r2SCAN calculations in VASP 6.6.1 are used to find at which number of layers the minimum direct gap of Sn2SeS (Pmc2_1) equals 1.546 eV, within 0.020 eV. Structures used here come from an earlier relaxation with rev-vdW-DF2. Calculations can be carried out only at the following settings: 1, 2, 3 and 4 layers.

The first run, at 2 layers, gives 1.387 eV. The result lies below the target, but one run cannot tell which way to move. At 1 layer, the second run gives 1.543 eV. This is within the tolerance of the target, and the search ends.